The question is which biaxial strain in the (001) plane brings the volume per atom of GaInAs2 (P-4m2) to 26.154 Å³, within 0.040 Å³. Runs with PBE+D3(BJ) in CP2K 2026.2 are used to find it. Each calculation must use one of the settings -1.5, -0.75, 0, +0.75 and +1.5 %. Settings outside this list are not available.

At 0 %, the result is 25.941 Å³. The last result was too low. The correction follows from the fact that stretching a crystal usually gives it more volume. The next run was made at +1.5 %. This gave 26.316 Å³. The last two runs suggest, by a linear estimate, a setting of about +0.85 %. The closest available one is +0.75 %. It gives 26.131 Å³. This result lies within the tolerance, so the search ends here.

For reference, the following table gathers the runs in their original order.

| strain (%) | volume per atom (Å³) |
|---|---|
| 0 | 25.941 |
| 1.5 | 26.316 |
| 0.75 | 26.131 |